For ZnS (wurtzite), I searched for the thickness of a film with (11-20) faces that sets its band gap to 2.60 eV, within 0.01 eV, using LDA in GPAW 26.7.0. Before these calculations, I had relaxed the crystal structures with PBEsol. The settings available to me were limited to 5.7, 7.6, 9.5 and 11.3 Å.

I began with 5.7 Å, which gives 2.67 eV. At the edge of the available range, the first setting gives a value above the target. The search is thus restricted to one side. Setting 7.6 Å is tried next and yields 2.60 eV. Since this is within the tolerance, there was no need for another run.